The aim is to find the biaxial strain in the (0001) plane that brings the volume per atom of ZrHf2TiSe8 (P-3m1) to 25.5 Å³, to within 0.1 Å³. Calculations use optB88-vdW in CP2K. Any run has to use one of -2.4, -1.2, 0, +1.2 and +2.4 %.

Starting at 0 %, the calculation yields 25.1 Å³.

So far the result is too low. Given that stretching a crystal usually gives it more volume, +2.4 % is the natural next step, and it gives 26.0 Å³.

Linearly, the last two runs point to about +1.1 %. Running at +1.2 %, the nearest available, yields 25.5 Å³.

The target of 25.5 Å³ is thus met within the tolerance after three runs.